**Tuning the mean nearest-neighbour distance of NaC (I4_1/acd) by thickness of a film with (110) faces**

The aim is to find the thickness of a film with (110) faces at which the mean nearest-neighbour distance of NaC (I4_1/acd) reaches 1.8978 Å, within 0.0010 Å. Calculations with PBEsol in GPAW 26.7.0 answer this. Runs were possible only at the settings 4.8, 7.1, 9.5 and 11.9 Å.

The starting point is 7.1 Å. It gives 1.8871 Å. The target is higher than this. A second point at 11.9 Å is taken to find the direction. It returns 1.8978 Å. The tolerance is met, and the search stops after two runs.